Among 12 crystals of space group I4/mmm that contain nickel, we look for a maximum zone-centre phonon frequency without LO shift of 290.1 cm⁻¹, within 8.0 cm⁻¹. Calculations with PBEsol in the unnamed code test the candidates one after another. We already have the mean atomic mass for all candidates:

```
candidate	mean atomic mass (u)
GaNi7P2	54.25
Zn4Ni	64.04
Ni4Sn2BiSb	100.37
V7Ni	51.91
NiAuSn	124.79
InNi3	72.72
InNiSn	97.41
Ba2NiCu2Se2O2	72.27
Al7Ni	30.95
FeNi2	57.74
FeCo4Ni4	58.48
NiAgRu2	92.18
```

A rule from earlier results applies to crystals of space group I4/mmm that contain nickel. Those with a higher mean atomic mass mostly have a lower maximum zone-centre phonon frequency without LO shift. So the mean atomic mass guides the choice.

1. For InNiSn, the first candidate, the calculation gives 187.4 cm⁻¹.
2. The value is below the target. Next is Zn4Ni, with a lower mean atomic mass of 64.04 u. It gives 248.8 cm⁻¹.
3. Draw a straight line through the last two results. It reaches the target near a mean atomic mass of 41.59 u. The closest remaining candidate is V7Ni (51.91 u), which gives 312.8 cm⁻¹.
4. A straight line through the last two results puts the target at a mean atomic mass of about 56.21 u. Of those left, FeNi2 comes nearest, at 57.74 u. It gives 297.4 cm⁻¹.

Close enough. This is the crystal with a result near 290.1 cm⁻¹, and no more candidates are needed.